## MgZn2CdO4 (P3m1): control of the band gap by variation of the biaxial strain in the (11-20) plane

The aim is to identify the biaxial strain in the (11-20) plane for which the band gap of MgZn2CdO4 (P3m1) equals 0.51 eV to within 0.01 eV. This is addressed by calculations with Quantum ESPRESSO at the PBE level. Runs are possible at 0, +0.75, +1.5 and +2.25 % only, and no other settings were considered.

The first calculation, at 0 %, gives 0.55 eV.

A value that was too high was obtained at the extreme setting used first, so that only one side of the range was left to be searched. The calculation with +0.75 % gave 0.51 eV. The target value, 0.51 eV, is thus reached within the tolerance, and the search was stopped.